This search finds the thickness of a film with (11-20) faces for which ZnCd2HgO4 (P3m1) reaches a minimum direct gap of 0.6 eV, with a tolerance of 0.1 eV. Runs use PBEsol in VASP. Runs are possible only at 3.5, 5.2, 6.9 and 8.7 Å.

A first calculation at 5.2 Å yields 1.1 eV.

This is too high, and one run does not show which direction lowers it. A second run at 3.5 Å gives 1.5 eV.

That step went the wrong way. At 6.9 Å, on the opposite side, the result is 0.8 eV.

Right direction, too short a step. At 8.7 Å the result is 0.6 eV.

The result lies within the tolerance, and no further runs are needed.